A crystal with an effective electron mass of 0.339 mₑ (tolerance 0.030 mₑ) is sought among 14 crystals of four elements. Each candidate is calculated in turn, using LDA in the unnamed plane-wave code.

Earlier calculations give the band gap of all candidates. They are collected in the following table.

```
candidate           band gap (eV)
BaSrHf2O6 (R3m)               3.7
Ca2TaBiO6 (I4/m)              2.3
YScAl2O6 (R3)                 4.5
ScAl2BiO6 (P4/mmm)            2.0
MgZn3Be2Se6 (P31m)            2.1
LuTa2InO8 (P2)                3.6
ScAlGa2Se6 (R3)               0.6
Mg8Te2Se3S3 (P3m1)            1.3
MgAl2SnO6 (R32)               1.7
Mg4ZnCdSe6 (P3m1)             1.4
Y2ScInN4 (R-3m)               0.7
Ga3InCu4O8 (C2/m)             0.9
Al6As3P2N (Cm)                0.3
SiGe2SnO8 (C2/m)              2.2
```

In earlier results for crystals of four elements, the effective electron mass is mostly larger where the band gap is larger. This was taken as a guide for the search among crystals of four elements.

The first candidate is Al6As3P2N. Its effective electron mass comes out as 0.180 mₑ.

This is too low, so a crystal with a larger band gap is taken next: Y2ScInN4, with 0.7 eV. It gives 0.390 mₑ.

From a straight line through the latest two points, a band gap of about 0.6 eV is expected. ScAlGa2Se6 (0.6 eV) is calculated next: 0.319 mₑ.

This result meets the target of 0.339 mₑ, so the crystal sought has been found, after three runs.